## Crystals of space group R-3m: selection of a crystal with a given minimum direct gap

Among 10 crystals of space group R-3m, a crystal with a minimum direct gap of 1.94 eV ± 0.07 eV is sought. Candidates are calculated one after another using VASP 6.6.1 at the AM05 level.

The following values of mean nearest-neighbour distance were taken from earlier calculations on the candidates.

```
candidate  mean nearest-neighbour distance (Å)
BaHgO2                                   2.159
B6P                                      1.763
Y3GaN4                                   2.336
Y4GaN5                                   2.355
SnPbTe2                                  3.174
Al4C3                                    1.965
MgPbS2                                   2.723
Y2In3N5                                  2.363
ZrSn3S8                                  2.573
B                                        1.722
```

In earlier results for crystals of space group R-3m, the mean nearest-neighbour distance and the minimum direct gap mostly move in opposite directions: a larger mean nearest-neighbour distance goes with a smaller minimum direct gap. This trend is used in selecting the next candidate.

MgPbS2 was calculated first and yielded 1.36 eV. To bring the value up, the next pick had a smaller mean nearest-neighbour distance. It was Y4GaN5, whose mean nearest-neighbour distance was 2.355 Å, and the result was 1.03 eV. Against the expected trend, Y4GaN5 moved the value further from the target. Factors other than the mean nearest-neighbour distance therefore play a part, and the search goes on. Being below the target, the result points to a smaller mean nearest-neighbour distance. For B6P (mean nearest-neighbour distance 1.763 Å), the calculation gave 2.43 eV. Joining the last two results by a straight line, the target corresponds to a mean nearest-neighbour distance of approximately 1.970 Å. The calculation for Al4C3, the nearest remaining candidate at 1.965 Å, gave 1.90 eV. The target is met by Al4C3, at 1.90 eV. The search required four runs.